ZnO (rock salt): finding the shear strain between [110] and [001] that gives the wanted minimum direct gap

For ZnO (rock salt), at which shear strain between [110] and [001] does the minimum direct gap come to 1.720 eV within 0.009 eV? This is settled by PBE calculations in CP2K. For reference, the available settings are 0, +1.5, +3 and +4.5 %, and no others.

The first run, at 0 %, gives 1.907 eV. Value too high on the first run, at the limit of the range. With only one side left to try, +1.5 % is the obvious next step. It returns 1.849 eV. A straight line through the last two runs reaches the target at about +4.8 %. The nearest setting available is +4.5 %, which gives 1.724 eV. That is near enough to 1.720 eV. Search finished after three runs.